The question is which biaxial strain in the (0001) plane gives In5SbP4 (R3m) a mean nearest-neighbour distance of 2.5872 Å, within 0.0010 Å. Runs at several settings with PET-OMat-S in UPET 0.3.1 answer it. For reference, the available settings are -3, -2, -1 and 0 %, and no others.

A first run is made at 0 %. The result is 2.6024 Å. So far the result is too high, and stretching a crystal usually moves its atoms apart. The search therefore continues with −2 %, and the value becomes 2.5875 Å. The result meets the target within the tolerance, which ends the search after two runs.